### Looking for the right transverse speed of sound among crystals that contain indium

We are looking for a crystal with a transverse speed of sound of 1.430 km/s, within 0.090 km/s, among 13 crystals that contain indium. The transverse speed of sound of each candidate is calculated with PET-OMat-S in UPET, one by one. Here is the known mean atomic mass for each candidate:

```
candidate,structure,mean atomic mass (u)
AlGa2In5Te8,C2,110.08
Sc5AlInN7,Cm,33.19
ScIn3C3,P-6m2,60.78
In4SbAs2P,Pm,95.23
InCuSe2,C2/m,84.08
In2SeN,R-3m,80.65
YInN2,Cmmm,57.94
GaIn3As4,Amm2,89.23
Y2InN3,C2/m,55.78
AlGa2InS6,R3,47.36
GaIn5N6,P-6m2,60.66
YScInN3,P-3m1,48.45
Mn4In5Ni,P4/mmm,85.25
```

Earlier results for crystals that contain indium offer a useful guide: those with a higher mean atomic mass mostly have a lower transverse speed of sound.

The search begins with YScInN3, giving 3.935 km/s. The value lies above the target. A crystal with a higher mean atomic mass should help, so AlGa2In5Te8 (110.08 u) is next, giving 1.464 km/s. This is the crystal we were looking for.